# Finding the biaxial strain in the (0001) plane for a target mean nearest-neighbour distance in BiSb3Te4Se2 (R3m)

Calculations with PET-OMat-S+D3(BJ) in UPET 0.3.1 are used to find a suitable biaxial strain in the (0001) plane for BiSb3Te4Se2 (R3m). The target is a mean nearest-neighbour distance of 2.989 Å. The tolerance is 0.002 Å. Only the settings -4.5, -3, -1.5 and 0 % are available for runs.

The starting setting is 0 %. The calculated value there is 2.997 Å. The current value is too high. It is known that stretching a crystal usually moves its atoms apart. The search therefore moves to −3 %, which gives 2.976 Å. The linear estimate through the two latest points is −1.1 %. Rounded to an available setting, this is −1.5 %. The calculation there gives 2.985 Å. The results for the neighbouring settings −1.5 % and 0 % enclose the target of 2.989 Å. Both lie outside the tolerance. The workflow reports −1.5 % as the closest, with 2.985 Å. A straight line through the two results crosses the target at about −1.0 %.